The task was to find which of 10 crystals of space group P4/mbm has a density of 6.217 g/cm³, within 0.200 g/cm³. The density was calculated for one candidate at a time with MACE-MPA-0 in MACE.

The mean atomic mass of each candidate was already known and is listed below.

```
candidate,mean atomic mass (u)
HfPbO3,86.74
Mo3B2,61.89
Sr2NbRuO6,46.52
Hf2AlNi2,100.27
NbRuPb2O6,70.44
Sc2Ni2Sn,65.20
LiNbO3,29.57
Sr2HfSnO6,56.84
SrSnO3,50.87
Zr2InCo2,83.03
```

For crystals of space group P4/mbm, earlier results indicated that the density was mostly higher where the mean atomic mass was higher. The search made use of this. The first candidate was NbRuPb2O6, with a density of 8.642 g/cm³. Since the value exceeded the target, SrSnO3 was chosen for its lower mean atomic mass of 50.87 u. The result was 6.158 g/cm³. This crystal matched the requirement, and the search ended after two runs.